Which of 12 crystals of space group Pmm2 has an isotopically pure lattice thermal conductivity at 300 K of 9.13 W/(m K), within 0.60 W/(m K)? I calculate the isotopically pure lattice thermal conductivity at 300 K with PBEsol in the unnamed plane-wave code, one candidate at a time. The following table lists the transverse speed of sound for every candidate, as known from earlier calculations.

| candidate | transverse speed of sound (km/s) |
|---|---|
| CaTi2PbO6 | 2.614 |
| MgZn5Se6 | 2.261 |
| MgZn5S6 | 2.833 |
| GaIn3Sb4 | 1.957 |
| Ga6Sb5P | 2.435 |
| MgZn5Te6 | 1.978 |
| Hg4SeS3 | 1.397 |
| Ga2In2Sb3As | 2.135 |
| CdHgSeS | 1.518 |
| Zn3CdO4 | 2.292 |
| Ga2In2Bi3As | 1.606 |
| MgCdSeS | 1.997 |

I choose the next candidate using a trend from earlier results: in crystals of space group Pmm2, a higher transverse speed of sound mostly comes with a higher isotopically pure lattice thermal conductivity at 300 K.

I begin the search with MgZn5S6 and obtain an isotopically pure lattice thermal conductivity at 300 K of 20.56 W/(m K). That is too high, so I turn to a crystal with a lower transverse speed of sound: MgCdSeS, whose transverse speed of sound is 1.997 km/s. It gives 8.20 W/(m K). A linear estimate based on the last two results points to a transverse speed of sound of about 2.060 km/s. With 2.135 km/s, Ga2In2Sb3As is the closest candidate left. It gives 9.38 W/(m K). That matches the target of 9.13 W/(m K), and I stop after three runs.